Tuning the maximum zone-centre phonon frequency without LO shift of TaNbP2 (Imm2) by varying the biaxial strain in the (010) plane

This section finds the biaxial strain in the (010) plane that gives TaNbP2 (Imm2) a maximum zone-centre phonon frequency without LO shift of 411.3 cm⁻¹, within 2.0 cm⁻¹. All runs used r2SCAN as implemented in VASP. Only -2.4, -1.2, 0, +1.2 and +2.4 % are available as settings for the runs.

We started at −2.4 %. This gives 415.0 cm⁻¹. The result of the first run was too high. That run used a setting at the end of the range, so only one side was left to search. With −1.2 %, the value was 407.5 cm⁻¹. −2.4 % and −1.2 % are adjacent settings, and the target of 411.3 cm⁻¹ falls between their results. Neither result lies within the tolerance. The search therefore ends without a match. The nearest result is 415.0 cm⁻¹, from −2.4 %. By linear interpolation, the target would be reached near −1.8 %.